The task: find one of 9 films with (100) faces whose ionisation energy is 4.68 eV, within 0.10 eV. We calculate candidates one by one with PBE in VASP. We already know the band gap of every candidate from earlier calculations. Here they are.

| candidate | crystal structure | film | band gap (eV) |
|---|---|---|---|
| Al2SbAs(100) | P-4m2 | 14.8 Å | 0.526 |
| Mg3Br4F2(100) | I4/mmm | 11.8 Å | 3.413 |
| Y2ScInN4(100) | I4/mmm | 4.8 Å | 0.439 |
| GaIn2As2P(100) | Imm2 | 8.4 Å | 0.991 |
| Ga5Sb4As(100) | I-4m2 | 4.3 Å | 0.688 |
| VAlO4(100) | I-4m2 | 7.4 Å | 1.325 |
| MgZnF4(100) | P-42_1m | 9.5 Å | 4.542 |
| Mg5ZnO6(100) | C2/m | 6.4 Å | 2.928 |
| SiSn(100) | Pmm2 | 6.4 Å, H-capped | 1.330 |

The choice follows a trend from earlier results for films with (100) faces: a larger band gap mostly comes with a higher ionisation energy. The first candidate is Mg5ZnO6(100). Its ionisation energy comes out as 5.08 eV. Above the target. Next comes SiSn(100), with a smaller band gap of 1.330 eV. It gives 4.72 eV. This crystal meets the target. No further calculation is needed.